This search looks for the strain along [010] under uniaxial stress at which the volume per atom of CaSi (Cmcm) equals 23.47 Å³, with a tolerance of 0.02 Å³. The calculations are done with PBE in GPAW 26.7.0. Runs can be performed at -3, -2, -1 and 0 % and at no other settings.

The first run, at 0 %, gives 23.86 Å³. So far the result is too high. It is known that stretching a crystal usually gives it more volume. The search therefore moves to -2 %, which gives 23.59 Å³.

By a linear estimate from the two most recent runs, the target lies at about -2.9 %. At -3 %, the nearest available setting, the result is 23.47 Å³. This is within the tolerance, and the search ends.